The question was which of 15 point defects in crystals that contain oxygen had a change in volume per atom of -5.7 %, within 0.4 %. We calculated the change in volume per atom one candidate at a time, with PBEsol in Quantum ESPRESSO.

The distance to the site's neighbours of every candidate was already known from earlier calculations. Here they are.

```
candidate,crystal structure,defect,mean distance to neighbours (Å)
Cu2O,Pn-3m,"Cr-doped, cell of 24 atoms",1.93
Sr2PdO3,Immm,"F-doped, cell of 30 atoms",2.24
Ni2CuO4,spinel,25% Pd,2.02
NbPO5,P4/nmm,"Si-doped, cell of 28 atoms",1.62
Y2Si2O7,P2_1/m,"Al-doped, cell of 44 atoms",1.75
HfTiO4,C2,5% F,2.20
BaSrTi2O6,R3m,"P-doped, cell of 30 atoms",2.36
AlAgO2,P6_3/mmc,25% S,2.31
TaNbV2O10,P4,5% N,1.74
HfTi3O8,P2,12.5% F,2.15
ScZnInO4,R3m,"Cl-doped, cell of 28 atoms",2.44
Si2GeO6,C2,25% B,1.46
LiAuO2,C2/c,25% Co,1.81
AlGaIn2O6,R3,"Sn-doped, cell of 40 atoms",2.09
MgZnCdO3,P3m1,"P-doped, cell of 24 atoms",2.39
```

The choice followed earlier results for point defects in crystals that contain oxygen. In these, the change in volume per atom was mostly larger where the distance to the site's neighbours was larger. HfTi3O8 with 12.5% F was calculated first. The change in volume per atom was 2.4 %. Above the target. A crystal with a smaller distance to the site's neighbours was needed. We took Si-doped NbPO5 (1.62 Å), which gave 0.7 %. That was too high. So a crystal with a smaller distance to the site's neighbours came next: Si2GeO6 with 25% B, with 1.46 Å. It gave -6.0 %. This crystal met the target of -5.7 %. The search ended.